### Matching a wanted volume per atom within crystals of three elements

I searched 9 crystals of three elements for a volume per atom of 13.82 Å³, allowing 0.80 Å³ either way, calculating one candidate at a time with optB88-vdW in VASP.

Each candidate is listed below with its mean atomic mass, known in advance.

| candidate | structure | mean atomic mass (u) |
|---|---|---|
| TaAl2W5 | P-4m2 | 144.3 |
| Li2TiAl | Heusler | 22.2 |
| CaTiO3 | R3c | 27.2 |
| Cd2SeS | R-3m | 84.0 |
| TiVSi4 | F222 | 35.2 |
| W3MoSi8 | C2/m | 72.7 |
| Pb2TeS | P4/mmm | 143.5 |
| HfMoN2 | P312 | 75.6 |
| In3SbAs2 | Imm2 | 102.7 |

I chose candidates using a trend from earlier results for crystals of three elements. Within this group, a higher mean atomic mass is mostly accompanied by a larger volume per atom.

For the first candidate, Pb2TeS, I obtained 31.38 Å³. Since the result was too high, the next candidate needed a lower mean atomic mass. I chose TiVSi4, with 35.2 u, and got 13.61 Å³. Since this result is within the tolerance, I stopped here. This is the crystal the search was for.